Selecting a crystal from crystals of space group R3m by its volume per atom

Among 10 crystals of space group R3m, a crystal with a volume per atom of 14.880 Å³ is sought, with a tolerance of 0.800 Å³. Each candidate is calculated in turn, using optB86b-vdW in VASP 6.6.1. Each candidate's mean atomic mass is already available. The values are given below.

| candidate | mean atomic mass (u) |
|---|---|
| WS2 | 82.65 |
| BaTiO3 | 46.64 |
| La4Te3S3 | 103.46 |
| GePbP2 | 85.44 |
| NaTiBrN | 41.19 |
| AlInAs2 | 72.91 |
| CdCuO2 | 51.99 |
| ZnHgSe2 | 105.98 |
| SnBiSbTe4 | 137.12 |
| Bi2Te3 | 160.15 |

Earlier results for crystals of space group R3m show that those with a higher mean atomic mass mostly have a larger volume per atom. This guides the choice of candidates. Beginning with ZnHgSe2, the calculated volume per atom is 26.332 Å³. Since the result is too high, CdCuO2 is chosen next for its lower mean atomic mass of 51.99 u. It yields 13.796 Å³. Since the result is too low, AlInAs2 is chosen next for its higher mean atomic mass of 72.91 u. It yields 25.960 Å³. The search ended after three runs without a match. The results so far and the rule that guided the search place the wanted crystal at a mean atomic mass between 51.99 u and 72.91 u. None of the untried candidates has a mean atomic mass in that interval. The closest result was that of CdCuO2, at 13.796 Å³.